This section determines, by PBE calculations in VASP, the biaxial strain in the (001) plane that brings the minimum direct gap of ZrTiGe2O8 (P2) to 2.654 eV within 0.005 eV. The set of permitted settings is restricted to -1.5, -0.75, 0, +0.75 and +1.5 %.

A first calculation at 0 % returns 2.686 eV. This is too high. A single run does not show the direction of change, so a second run is made at +1.5 %, giving 2.738 eV. The linear estimate based on the last two runs is −0.92 %. At −0.75 %, the nearest setting available, the result is 2.664 eV. The previous step did not go far enough, so the setting is moved on in the same direction, to −1.5 %. This gives 2.639 eV. None of the available settings gives a result within the tolerance of the target value. The results for −1.5 % and −0.75 %, which are neighbours, enclose 2.654 eV. The closer one belongs to −0.75 % and amounts to 2.664 eV. Linear interpolation places the target at about −1.05 %.